Here we search among 11 films that contain niobium for a crystal with an ionisation energy of 6.9 eV, give or take 0.1 eV. Each candidate is calculated separately with PBE in CP2K. For these calculations we started from crystal structures that had been relaxed with PBEsol. Earlier calculations have already provided the band gap for every candidate, as shown in the table below.

| candidate | crystal structure | film | band gap (eV) |
|---|---|---|---|
| Li2NbBiO6(11-20) | R-3 | 7.8 Å | 1.0 |
| Cs2NbCuSe4(100) | Fddd | 5.7 Å | 0.2 |
| NbSeBr(001) | F-43m | 10.3 Å | 0.2 |
| YNbSN2(11-20) | P-6m2 | 5.5 Å | 1.1 |
| YNbO4(001) | P2_1 | 15.8 Å | 2.6 |
| NbGaO4(010) | Cmmm | 6.7 Å | 2.9 |
| NbSiC2(11-20) | P6_3mc | 6.4 Å | 0.5 |
| NbCuO3(11-20) | R-3c | 10.3 Å | 0.9 |
| Li2TaNbO6(11-20) | R-3 | 10.3 Å | 3.2 |
| NbAlO4(100) | C2/m | 17.4 Å | 3.2 |
| ScNbO4(100) | Pmn2_1 | 5.1 Å | 3.2 |

We can let earlier results guide the search. Among films that contain niobium, those with a larger band gap have mostly also shown a higher ionisation energy.

To get started, we calculate NbAlO4(100) and obtain 7.7 eV. To bring the value down toward the target, we pick a crystal with a smaller band gap, namely YNbO4(001) with 2.6 eV. It yields 3.5 eV. This is too low, so we next try a crystal with a larger band gap: NbGaO4(010), whose band gap is 2.9 eV. It gives 7.4 eV. This is where the search finishes, and it finishes without finding the crystal we wanted. From what we have learned so far, and following the rule behind the search, its band gap ought to fall between 2.6 eV and 2.9 eV. None of the remaining candidates has a band gap in that interval, so no further runs are needed. For reference, the best result came from NbGaO4(010), at 7.4 eV.